We want to find the strain along [100] under uniaxial stress at which In5SbP4 (I-4m2) has a uniaxial stress of 1.508 GPa, give or take 0.200 GPa. To get there, we run PBEsol in VASP. Keep in mind that the choices are -2, -1, +1 and +2 %. We can't do a run at any other setting.

We start at +1 % and get 0.764 GPa. The value so far is too low, and we know that more stretching needs more tensile stress. That points us to +2 %, which gives 1.513 GPa. This is close enough to 1.508 GPa, within the tolerance, so the search is done after two runs.